## Choosing the strain along [11-20] under uniaxial stress that gives ScGaO3 (R-3) a wanted uniaxial stress

We want the strain along [11-20] under uniaxial stress at which ScGaO3 (R-3) has a uniaxial stress of -1.637 GPa, give or take 0.300 GPa. To find it we run PBEsol calculations with VASP. We're limited here, because the only settings available for a run are -1.5, -0.75, +0.75 and +1.5 %.

Beginning at +1.5 %, the result is 3.224 GPa. What we have so far is too high. Physics helps here: more stretching needs more tensile stress. Following that, the next setting is +0.75 %, and it gives 1.610 GPa.

A straight line through the last two runs reaches the target at about -0.76 %. The nearest setting we can use is -0.75 %, and it gives -1.569 GPa. That is close enough, and with three runs made the search is finished.